**Sifting through crystals of space group P31m that contain nitrogen for a given elastic constant C13**

The search here runs through 12 crystals of space group P31m that contain nitrogen, looking for an elastic constant C13 of 72.42 GPa within 2.00 GPa. Each candidate is calculated in turn with PET-OMat-S, using UPET.

The table below lists the formation energy of each candidate, taken from earlier calculations.

| candidate | formation energy (eV/atom) |
|---|---|
| Al6AsN5 | −1.1312 |
| Al5GaN6 | −1.3077 |
| In5BN6 | −0.0113 |
| ScIn5N6 | −0.2503 |
| Al3Ga3As2PN3 | −0.3070 |
| Al3GaB2N6 | −1.0287 |
| In6AsN5 | 0.0617 |
| Ga6AsN5 | −0.3395 |
| Ga3InSb2N6 | 0.1106 |
| Y3Al2InN6 | −1.1343 |
| AlIn5N6 | −0.1979 |
| Y3AlIn2N6 | −0.9630 |

Guided by earlier results for crystals of space group P31m that contain nitrogen, the search relies on the finding that those with a higher formation energy mostly show a lower elastic constant C13.

The first candidate is Ga3InSb2N6, and its elastic constant C13 comes out as 46.72 GPa.

Since the value is below the target, Ga6AsN5 follows, its formation energy of −0.3395 eV/atom being lower. It returns 62.42 GPa.

Below the target, then. Next in line is Y3AlIn2N6, chosen for its lower formation energy of −0.9630 eV/atom, and it gives 93.77 GPa.

In the end, no crystal turned up. Between −0.9630 eV/atom and −0.3395 eV/atom is where the formation energy of the sought crystal ought to fall, according to both the rule behind the search and the values obtained so far, but every candidate not yet tried lies outside that band. The best near miss was Ga6AsN5, at 62.42 GPa.